## A search among films with (100) faces that contain tin for a prescribed surface energy

Which of 14 films with (100) faces that contain tin has a surface energy of 1.02 J/m², within 0.03 J/m²? To answer this, the surface energy is calculated candidate by candidate at the PBEsol level using GPAW. The table below gives the mean nearest-neighbour distance of each candidate, taken from previous calculations.

```
candidate	crystal structure	film	mean nearest-neighbour distance (Å)
BaZn2Sn2(100)	P4/nmm	4.7 Å	2.8077
SnPb2Se3(100)	I4/mmm	6.4 Å	2.9293
InCuAgSn(100)	Pmn2_1	6.2 Å	2.6137
Cu2AuSn(100)	Ama2	4.3 Å	2.6126
Sn2SeS(100)	Pmn2_1	8.2 Å	2.6209
Cu3Sn(100)	Pmmn	4.3 Å	2.5932
SnPb2TeSe2(100)	Immm	6.5 Å	2.9358
Mn2CuSn(100)	Ama2	8.6 Å	2.5571
Sr2TiSnO6(100)	I4/m	11.2 Å	2.0457
Si2Sn(100)	I4/mmm	8.3 Å	2.6307
GeSnO4(100)	Cmmm	12.9 Å	1.9125
SrSnP(100)	P4/nmm	8.6 Å	2.6233
CoAg2Sn(100)	P4/nmm	8.2 Å	2.6367
CuAgPdSn(100)	Pmn2_1	9.0 Å	2.7122
```

Previous results for films with (100) faces that contain tin reveal an inverse correlation: those with a larger mean nearest-neighbour distance mostly exhibit a lower surface energy. This informs the order of evaluation.

The initial calculation, for Mn2CuSn(100), returns a surface energy of 1.45 J/m². With the value too high, a larger mean nearest-neighbour distance is sought, and SnPb2TeSe2(100) (2.9358 Å) is selected. It returns 0.49 J/m². A linear estimate based on the two latest results gives a mean nearest-neighbour distance of about 2.7267 Å. The closest remaining crystal, CuAgPdSn(100) (2.7122 Å), yields 1.02 J/m². The result agrees with 1.02 J/m² within the tolerance, so this crystal is the one sought.